Net spin moment per atom among crystals that contain manganese

Using PBE in CP2K 2026.2, we calculate the net spin moment per atom of 11 crystals that contain manganese one by one until we find a net spin moment per atom of 1.08 μB within 0.06 μB. The structures used here were not relaxed with the same method: they had been relaxed with LDA beforehand.

The table below lists the density of states near the Fermi level for each candidate, taken from earlier calculations.

```
candidate   structure  DOS within 0.2 eV of the Fermi level (states/eV per atom)
MnFe2NiB4          Pm                                                       0.38
MnFe3          P4/mmm                                                       0.90
Ba2TiMnO6      P4/mmm                                                       0.10
Mn6GaAgN2       Fm-3m                                                       0.76
TiMnPb2O6      P4/mmm                                                       0.13
La2MnRuO6       Fm-3m                                                       0.29
Mn2Co4GeSb       R-3m                                                       0.24
Mn2CO            R-3m                                                       0.37
Mn2FeCoB4          Pm                                                       0.48
MnZn2Ni        P4/mmm                                                       0.58
Mn2SeO          I-4m2                                                       0.83
```

Among crystals that contain manganese, a higher density of states near the Fermi level has so far mostly gone with a larger net spin moment per atom. This guides the choice of the next candidate.

Our first candidate, Mn2SeO, gives 1.68 μB.

The value exceeds the target, so Mn2FeCoB4, with a lower density of states near the Fermi level of 0.48 states/eV per atom, comes next and gives 0.62 μB.

Fitting a straight line to the last two results points to a density of states near the Fermi level of about 0.63 states/eV per atom. The nearest candidate left is MnZn2Ni with 0.58 states/eV per atom, and we find 0.70 μB.

The result is below target, so Mn6GaAgN2, with a higher density of states near the Fermi level of 0.76 states/eV per atom, is next. It gives 0.81 μB.

At this point the search has to stop. We were aiming for 1.08 μB, and the rule we followed, together with what the calculations gave, narrows the density of states near the Fermi level to between 0.76 states/eV per atom and 0.83 states/eV per atom. No untried candidate sits in that interval. Of all four runs, the one for Mn6GaAgN2 came nearest, at 0.81 μB.